## The biaxial strain in the (100) plane at which Zn2Al3 (C2/m) reaches a target volume per atom

The aim was to find the biaxial strain in the (100) plane that brings the volume per atom of Zn2Al3 (C2/m) to 16.07 Å³, within 0.01 Å³. The calculations used MACE-MPA-0 in MACE 0.3.16. No setting other than -1, 0, +1 and +2 % is accessible to the calculations.

The first run, at 0 %, gave 16.14 Å³.

So far the result is too high. It is known that stretching a crystal usually gives it more volume. The search therefore moves to -1 %. There the value is 16.07 Å³.

This lies within the tolerance of the target value. No further runs are needed.